This record follows a search for the biaxial strain in the (0001) plane that brings the in-plane stress of TaBiSe4 (P-6m2) to 1.700 GPa, within 0.200 GPa. All runs used PBE+D3(BJ) in GPAW 26.7.0. Results can be looked up for the settings -1.5, -0.75, +0.75 and +1.5 %, but not for any intermediate setting.

The search begins with a run at +0.75 %. The result is 0.916 GPa. We know that more stretching needs more tensile stress. With the value too low, the next run uses +1.5 % and gives 1.763 GPa. With this result the target of 1.700 GPa is met, and the search ends. Interpolation between the runs places an exact 1.700 GPa at about +1.444 %.